Tuning the minimum direct gap of AlGaInP3 (Cm) by strain along [010] under uniaxial stress

We looked for the strain along [010] under uniaxial stress at which AlGaInP3 (Cm) has a minimum direct gap of 1.69 eV, to within 0.04 eV, using r2SCAN in VASP 6.6.1. Only the settings -4.5, -3, -1.5 and 0 % were available for the runs.

The search began at −3 %. The result was 1.76 eV. Too high. With only one point the direction was unclear, so we ran a second calculation at 0 %, which gave 2.02 eV. From a linear estimate through the last two runs, the target lay at about −3.8 %. We ran the nearest available setting, −4.5 %, and got 1.58 eV. Results for −4.5 % and −3 %, two neighbouring settings, enclosed the target of 1.69 eV. Both lay outside the tolerance, so the search stopped without a match. Of the two, −3 % was closer with 1.76 eV, and a linear estimate put the target at about −3.6 %.